At which pressure does the lattice parameter a of Ta3Nb3C2N4 (Cm) reach 12.261 Å, within 0.006 Å? This is answered here by calculations with PET-MAD-S 1.6 in UPET. For reference, the available settings are 0, 2.5, 5 and 7.5 GPa, and no others.

A first run is made at 2.5 GPa. The result is 12.223 Å. So far the result is too low, and pressure usually shortens the lattice parameters. The search therefore continues with 0 GPa, and the value becomes 12.261 Å. That is close enough to the target of 12.261 Å, and the search stops here.